I searched 15 crystals of space group C2/m for a mean nearest-neighbour distance of 3.0895 Å, with a tolerance of 0.0500 Å, calculating one candidate at a time with PBEsol in VASP. Here are the candidates with their known mean atomic mass:

| candidate | mean atomic mass (u) |
|---|---|
| Cd3SeS2 | 80 |
| Sr2BiSbO6 | 60 |
| HfTi3O8 | 38 |
| Cu3Ru | 73 |
| Ti2WSi6 | 50 |
| La5AsN4 | 83 |
| Sc2GaIn2N5 | 46 |
| Co3Se4 | 70 |
| HfWN2O2 | 70 |
| Al4Ag | 43 |
| Fe4Ni | 56 |
| Li2FeO3 | 20 |
| Cs3I2Br | 122 |
| In5Sn | 115 |
| SrLaGa8 | 78 |

I chose the next candidate using a trend from earlier results: for crystals of space group C2/m, a higher mean atomic mass mostly means a larger mean nearest-neighbour distance.

The first candidate is Sc2GaIn2N5, and its mean nearest-neighbour distance comes out as 2.1992 Å.

To bring the value up, In5Sn is chosen for its higher mean atomic mass (115 u). Result: 3.2632 Å.

This is too high, so a crystal with a lower mean atomic mass is next: La5AsN4, with 83 u. It gives 2.5647 Å.

I'm wrapping this up after three runs without finding a suitable crystal. The results and the search rule both put the mean atomic mass I need between 83 u and 115 u, with 3.0895 Å as the goal. Of the remaining candidates, none lies in that interval. The best I have is In5Sn, which came out at 3.2632 Å.